## A crystal with the wanted band gap among crystals that contain lead

This report tracks a search among 13 crystals that contain lead for a band gap of 0.41 eV within 0.10 eV, using PBE in VASP, one candidate per run. The table lists the formation energy of each candidate as obtained in earlier calculations.

| candidate | structure | formation energy (eV/atom) |
|---|---|---|
| Au2PbSbP | Amm2 | 0.002 |
| Si14SnPb | P-42m | 0.141 |
| Ta2Sn2Pb4O13 | Imm2 | -1.962 |
| Pb4SeS3 | P2/c | -0.547 |
| ZnPb2Cl6 | I4/mmm | -1.015 |
| SiPb2N4 | Cc | 0.508 |
| Si2Ge3Pb | C222 | 0.172 |
| TiPbSe3 | Amm2 | -0.688 |
| ZrHf2NbPb4O12 | I4/mmm | -2.389 |
| HfPbO3 | I4/mcm | -2.578 |
| ZrPb3F10 | Pmmm | -2.776 |
| SrZr2PbO6 | P4/mmm | -2.869 |
| K2MgPbO4 | F-43m | -1.317 |

For crystals that contain lead, earlier results link a higher formation energy mostly to a smaller band gap. The next candidate is chosen accordingly.

The first calculation, for K2MgPbO4, gives 1.19 eV. Too high. We move to a higher formation energy and take Pb4SeS3 (-0.547 eV/atom), which gives 0.46 eV. This crystal fits the target within tolerance, so the search stops here.